Which strain along [001] under uniaxial stress gives Fe3Pt (Cu3Au type) a uniaxial stress of 1.70 GPa, within 0.20 GPa? We answer this with MEAM calculations in LAMMPS. Here the calculation accepts only a few settings, namely -2, -1, +1 and +2 %.

The first run, at +1 %, gives 0.84 GPa.
So far the result is too low. We know that more stretching needs more tensile stress. This points us to +2 %, and the run there gives 1.78 GPa.
This result meets the target within the tolerance, and the search ends.
For exactly 1.70 GPa, interpolation between the runs suggests about +1.91 %.